### A search among crystals of four elements for a prescribed volume per atom

Objective: one of 12 crystals of four elements with a volume per atom of 27.072 Å³, to within 0.700 Å³. Method: PET-MAD-S 1.6+D3(BJ) in UPET 0.3.1, one candidate per run. The mean atomic mass of each candidate is known beforehand and listed below.

```
candidate     structure  mean atomic mass (u)
AgBiCl2O           Cmcm                  80.7
InSb3Te4Se2          Pm                 114.8
Si3GeSnC3            Cm                  39.0
AlGaIn3Sb5           Cm                 105.0
Ca2Mg4Bi3P           Cm                  83.5
Y3Sc2InN6            Pm                  46.3
Sn4Te3SeS4         P3m1                  88.7
Al4TeSe2S          P3m1                  53.2
TiSnPb2O6        P4/mmm                  67.7
Zn2Cd4TeS5         P3m1                  72.4
BaSrTi2O6          Pmma                  41.7
InAgSeS      I2_12_12_1                  83.4
```

Previous results for crystals of four elements establish a tendency for the volume per atom to be larger where the mean atomic mass is higher. The search makes use of this. For InSb3Te4Se2, the first candidate, the calculated volume per atom is 30.432 Å³. This is above the target, so the next candidate has a lower mean atomic mass: AlGaIn3Sb5, with a mean atomic mass of 105.0 u. It gives 32.004 Å³. The rule of thumb fails for AlGaIn3Sb5, showing that mean atomic mass is an incomplete guide. Further candidates are evaluated. The next candidate, Sn4Te3SeS4, has a lower mean atomic mass of 88.7 u, chosen because the last result was too high. Its result is 26.873 Å³. This crystal is therefore identified as the one sought, and no further candidates are examined.